**Selecting from crystals of two elements by their effective hole masses**

The task is to find, among 13 crystals of two elements, one whose effective hole mass is 0.287 mₑ within 0.030 mₑ. Candidates are calculated one by one with PBE, using SIESTA 5.4.2. Geometries were taken from an earlier relaxation with PBEsol. Earlier calculations give the band gap of each candidate, as listed in the following table.

| candidate | structure | band gap (eV) |
|---|---|---|
| Mg3P2 | Pn-3m | 1.1 |
| BaSe | rock salt | 2.3 |
| SiC | wurtzite | 2.3 |
| Li2S3 | Cmc2_1 | 1.5 |
| Si11Ge3 | Imm2 | 0.5 |
| Ga2O3 | R-3c | 2.7 |
| Hf3N4 | Fd-3m | 0.8 |
| Al4C3 | R-3m | 1.3 |
| Mg3As2 | Pn-3m | 0.6 |
| NaSi | C2/c | 1.1 |
| ZrSe2 | Pca2_1 | 0.5 |
| Ga2S3 | R-3c | 0.5 |
| Al2S3 | R-3c | 2.5 |

Among crystals of two elements, a larger band gap has mostly gone together with a larger effective hole mass in earlier results, and the search makes use of this. We begin with Mg3As2, which gives 0.496 mₑ. Since the value exceeds the target, the search moves to ZrSe2, whose band gap of 0.5 eV is smaller. Its result is 0.283 mₑ. That matches the target of 0.287 mₑ within the tolerance, so this is the crystal that was looked for.